For Zr2HfAl3Ni3 (Amm2), the biaxial strain in the (001) plane is sought that yields a volume per atom of 15.596 Å³, with a tolerance of 0.020 Å³. Answers are obtained from PBEsol calculations carried out with VASP. Runs could be performed exclusively at 0, +0.75, +1.5 and +2.25 %, and no intermediate settings were considered.

At 0 %, the first result is 15.456 Å³. The current value is too low. As stretching a crystal usually gives it more volume, the appropriate next setting is +1.5 %, for which the calculation returned 15.711 Å³.

A linear estimate based on the last two runs places the target near +0.82 %. The closest available setting is +0.75 %, which yields 15.586 Å³. With 15.586 Å³ at +0.75 %, the target of 15.596 Å³ is reached after three runs.